**Finding the strain along [010] under uniaxial stress that gives TiO2 (C2/m) the wanted band gap**

The question here is at which strain along [010] under uniaxial stress the band gap of TiO2 (C2/m) reaches 2.73 eV, within 0.01 eV. I answer it with calculations using LDA in CP2K 2026.2. For reference, the settings that can be run are 0, +1.2, +2.4 and +3.6 %. Values in between cannot be computed directly.

The run at +3.6 % comes out at 2.63 eV.

The value from the first run, taken at an end of the range, was too low. The settings left to try all lie on the same side of it. Of these, +1.2 % is next, with a result of 2.72 eV. This meets the target of 2.73 eV within the tolerance, which ends the search.